## Which of the crystals that contain niobium reaches the target maximum zone-centre phonon frequency without LO shift

We ask which of 10 crystals that contain niobium has a maximum zone-centre phonon frequency without LO shift of 181 cm⁻¹, within 20 cm⁻¹, and calculate the maximum zone-centre phonon frequency without LO shift one candidate at a time with PBEsol in VASP 6.6.1. The following table collects the mean nearest-neighbour distance of the candidates, taken from earlier calculations.

| candidate | structure | mean nearest-neighbour distance (Å) |
|---|---|---|
| Nb2Mo3N5 | P-6m2 | 2.1782 |
| HfNbW2N4 | P3m1 | 2.1522 |
| NbAg3Te3Se | R3m | 2.5981 |
| HfNbV2N4 | P3m1 | 2.1122 |
| TaNbSiC | Pmm2 | 2.3451 |
| NbMoN2 | P-3m1 | 2.1782 |
| TaNb2CN2 | Amm2 | 2.2192 |
| NbRuSi | half-Heusler | 2.5353 |
| NbAl | WC type | 2.8511 |
| Ta2Nb3 | R-3m | 2.8015 |

Earlier results for crystals that contain niobium show that those with a larger mean nearest-neighbour distance mostly have a lower maximum zone-centre phonon frequency without LO shift. This guides the choice of candidates.

We begin with NbRuSi, which gives 268 cm⁻¹.

Since the value lies above the target, we choose a larger mean nearest-neighbour distance and calculate NbAg3Te3Se (2.5981 Å), which gives 279 cm⁻¹.

The result for NbAg3Te3Se moves away from the target, against the rule of thumb, so the mean nearest-neighbour distance is not all that counts. The search goes on. Since the value lies above the target, we choose a larger mean nearest-neighbour distance and calculate Ta2Nb3 (2.8015 Å), which gives 192 cm⁻¹.

This crystal is the one the search looks for, so it ends here.